### Search for the biaxial strain in the (0001) plane that gives WC (WC type) a target volume per atom

The question is at which biaxial strain in the (0001) plane the volume per atom of WC (WC type) reaches 10.633 Å³, within 0.030 Å³. Calculations with PBEsol in GPAW answer it. The set of accessible settings is limited to 0, +1, +2 and +3 %.

The search starts at +1 %. The result is 10.457 Å³. The current value is too low. It is known that stretching a crystal usually gives it more volume. The next setting is chosen on that basis. The run uses +3 %. It gives 10.795 Å³.

A linear estimate from the last two runs gives about +2.0 %. The closest setting available is +2 %. The run there gives 10.626 Å³. The setting +2 % gives 10.626 Å³. The target is met after three runs.